The target here is a mean nearest-neighbour distance of 1.5495 Å for BN (wurtzite), accepted within 0.0010 Å. Runs at different values of the biaxial strain in the (0001) plane are calculated with PBEsol in VASP until one meets it. Runs are available only at the following settings: -2.25, -1.5, -0.75 and 0 %.

Starting at 0 %, the calculation returns 1.5597 Å.

So far the value is too high. It is known that stretching a crystal usually moves its atoms apart, and this points to -1.5 % as the next setting. The run there returns 1.5403 Å.

A straight line through the last two runs reaches the target at about -0.79 %. The nearest available setting is -0.75 %, which gives 1.5499 Å.

The search is complete after three runs, because this value is within the tolerance.